Using SevenNet-0 in SevenNet 0.13.0, we search for the share of In replaced by Al at which In4BP5 (Cm) has a Young's modulus of 69.1 GPa, to within 1.0 GPa. Calculations are available only at 25, 50, 75 and 100 %.

At 50 %, the first calculation yields 79.3 GPa. This is above the target, and a single run does not show which way to move, so a second run is made at 75 %. It gives 88.8 GPa. The linear estimate from the last two runs places the target near 23 %. We run at 25 %, the closest available setting, and obtain 69.6 GPa. This value falls within the tolerance, and no further runs are needed.